Crystals with the Heusler structure: search by bulk modulus

Problem: which of 15 crystals with the Heusler structure has a bulk modulus of 114 GPa within 9 GPa? The bulk modulus is calculated one candidate at a time with MACE-MPA-0 in MACE.

The table lists the mean nearest-neighbour distance of each candidate as obtained in earlier calculations.

| candidate | mean nearest-neighbour distance (Å) |
|---|---|
| MnAlFe2 | 2.47 |
| Ni2AuPb | 2.74 |
| Co2NiGe | 2.45 |
| TiRu2Sn | 2.71 |
| ZnCo2As | 2.51 |
| LiPd2Sn | 2.75 |
| TiTaRu2 | 2.70 |
| Ta2CoW | 2.73 |
| NaLi2Pb | 3.06 |
| Li2TiAl | 2.67 |
| VCd2Rh | 2.83 |
| RbLi2Sb | 3.19 |
| Ta2CoMo | 2.72 |
| Li2LuMg | 3.07 |
| Li2LaGa | 2.98 |

The choice is guided by earlier results for crystals with the Heusler structure, in which a larger mean nearest-neighbour distance was mostly accompanied by a lower bulk modulus.

The first candidate is Co2NiGe, with a bulk modulus of 225 GPa. Too high. Next: Ta2CoW, with a larger mean nearest-neighbour distance (2.73 Å). Result: 250 GPa. The result for Ta2CoW runs counter to the expected trend and moves away from the target, which shows that more than the mean nearest-neighbour distance is involved. Further candidates are calculated. Since the value lies above the target, Li2LuMg is chosen for its larger mean nearest-neighbour distance of 3.07 Å. It yields 32 GPa. A linear estimate gives about 2.94 Å for the mean nearest-neighbour distance required. Among the candidates not yet calculated, Li2LaGa is closest at 2.98 Å. Its result is 52 GPa. Since the value lies below the target, LiPd2Sn is chosen for its smaller mean nearest-neighbour distance of 2.75 Å. It yields 94 GPa. Too low. Next: Ni2AuPb, with a smaller mean nearest-neighbour distance (2.74 Å). Result: 118 GPa. With this result the crystal matches the target of 114 GPa within the tolerance, and the search stops.